We seek the strain along [111] under uniaxial stress that brings the Fermi velocity of TaCo3 (Cu3Au type) to 2.91 ×10⁵ m/s. The tolerance is 0.01 ×10⁵ m/s. Calculations use r2SCAN in GPAW. Calculations are available only at -3, -1.5, 0, +1.5 and +3 %.

Run one uses −1.5 % and gives 3.03 ×10⁵ m/s. The value lies above the target. A second run, at −3 %, gives 3.04 ×10⁵ m/s and shows the direction. Wrong direction. The next setting, +1.5 %, lies on the other side and gives 2.96 ×10⁵ m/s. The last two runs suggest, by a straight line, about +4.3 %. The closest setting we can use is +3 %. It yields 2.91 ×10⁵ m/s. This is within the tolerance of the target, so the search stops.